## Screening sheets that contain selenium for a given electron affinity

The electron affinity of 8 sheets that contain selenium is calculated one candidate after another with PBEsol in GPAW, until one is within 0.05 eV of 5.42 eV. Structural relaxation had been carried out beforehand with r2SCAN+D3(BJ). Values of the band gap from earlier calculations are available for the candidates and are summarised below.

```
candidate           form  band gap (eV)
ZrPtSn2Se8      2 layers           0.37
MoTeSe          4 layers           0.46
Pt2SnSe4S2  single layer           1.70
HfSeS           5 layers           0.51
Hf3SeS5         3 layers           0.98
MoSe2       single layer           1.45
BiSbTeSe2   single layer           0.83
WMoSe3S         2 layers           1.14
```

For sheets that contain selenium, earlier results indicate that the electron affinity is mostly smaller when the band gap is larger. This rule guided the next choice. Starting with HfSeS, the calculated electron affinity is 5.24 eV. The value is under the target. Next is ZrPtSn2Se8, whose band gap is smaller, at 0.37 eV. The result is 5.44 eV. The search ends here, as this crystal fits the target. In total, two runs were made.